Among 11 crystals of space group P-3m1 that contain platinum, which one has a density of 17.09 g/cm³? The tolerance is 0.40 g/cm³. Candidates are calculated one after another with PBE in VASP.

The following table gives the mean atomic mass of all candidates. These values were available before the search.

| candidate | mean atomic mass (u) |
|---|---|
| Ni2Pt | 104.2 |
| ZrPt2Cl3 | 98.0 |
| PtB3 | 56.9 |
| FePt2 | 148.7 |
| PdPt3Se8 | 110.3 |
| Pt2H3 | 78.6 |
| Pt3S2 | 129.9 |
| Pt3I2 | 167.8 |
| YPt4 | 173.8 |
| Pt2Se3 | 125.4 |
| Al4Pt | 60.6 |

The choice of candidates follows a trend seen in earlier results for crystals of space group P-3m1 that contain platinum. In these, a higher mean atomic mass usually comes with a higher density.

We start with Al4Pt. The calculation gives 6.24 g/cm³.

The result falls short of the target. So we choose YPt4, whose mean atomic mass is higher at 173.8 u. Its result is 16.70 g/cm³.

This crystal meets the requirement. The search ends after two runs.